Goal: among 15 crystals of space group P-3m1, find one with an effective hole mass of 1.4 mₑ within 0.1 mₑ. Each candidate is calculated in turn with PBEsol using VASP 6.6.1. Known values of the minimum direct gap, from earlier calculations, for each candidate:

```
candidate	minimum direct gap (eV)
Ge2PbTe3	0.4
BeAl2C2	2.9
LiSbS2	1.1
LaScO3	2.9
HfSn2O6	2.3
Ca3Nb2SnO9	1.6
Ba3Nb2PbO9	2.1
LaIn2AsO6	2.3
Ba3Hf2TiO9	2.8
K2BaMgP2O8	5.5
LiIrS2	1.2
InAlN2	1.5
Ca2MgSe3	2.7
Mg2SnS3	1.4
CsKBr2	4.2
```

The choice is guided by earlier results for crystals of space group P-3m1: where the minimum direct gap is larger, the effective hole mass is mostly larger too.

A first calculation, for Ge2PbTe3, returns 0.1 mₑ. That is too low, so a crystal with a larger minimum direct gap is next: Ba3Nb2PbO9, whose minimum direct gap is 2.1 eV. It gives 0.6 mₑ. Linear estimate: a minimum direct gap near 4.8 eV. The closest remaining candidate is CsKBr2 at 4.2 eV, which yields 1.4 mₑ. This crystal is the one sought, matching 1.4 mₑ. The search ends after three runs.